Determination of the biaxial strain in the (0001) plane that sets the mean nearest-neighbour distance of Hf3TeSe3S2 (P3m1)

The aim is to find the biaxial strain in the (0001) plane at which Hf3TeSe3S2 (P3m1) has a mean nearest-neighbour distance of 2.6292 Å, within 0.0010 Å. The mean nearest-neighbour distance is calculated with r2SCAN+D3(BJ) in VASP 6.6.1. The available settings are restricted to -1.2, 0, +1.2 and +2.4 %.

A first calculation at +1.2 % gives 2.6386 Å. With the result too high, the search turns to the side indicated by physics: stretching a crystal usually moves its atoms apart. Accordingly, -1.2 % is run next and returns 2.6202 Å. The last two runs define a straight line that meets the target at about 0.0 %. At 0 %, the nearest setting available, the result is 2.6290 Å. This is within the tolerance of the target, and the search stops after three runs.